This section identifies a crystal among 14 crystals of space group Cm whose band gap equals 1.66 eV within 0.08 eV. Each candidate is calculated in turn with PBE+D3(BJ) in CP2K 2026.2. The geometries stem from an earlier relaxation at the PBEsol level. The candidates and their known mean atomic mass are as follows.

```
candidate,mean atomic mass (u)
MgZn4O5,37
Al2AsP,40
AlGaSbP,62
GaAlSb2,85
Tl2Ge2I3Br3,117
Al3GaIn2N6,39
Cs4Si2AsP3,76
In2SiGeO7,40
AlIn5As2P4,73
AlGa2N3,35
Cs2Ge2I3Br3,103
Na3AgH4O4,20
AlBN2,16
InAlN2,42
```

The choice of candidates follows a trend seen in earlier results for crystals of space group Cm. In these, a higher mean atomic mass usually comes with a smaller band gap.

Our first calculation, for GaAlSb2, gives 0.61 eV. This is too low, so we turn to a crystal with a lower mean atomic mass: AlGaSbP, with a mean atomic mass of 62 u, gives 0.45 eV. The result for AlGaSbP moves away from the target, against the rule of thumb, so the mean atomic mass is not all that counts. We continue the search. Since the result is too low, the next candidate has a lower mean atomic mass. AlGa2N3 (35 u) gives 2.42 eV. A straight line through the last two results puts the target at a mean atomic mass of about 45 u. Of the remaining candidates, InAlN2 comes closest (42 u) and gives 1.61 eV. The value matches the target of 1.66 eV within the tolerance, so this crystal ends the search after four runs.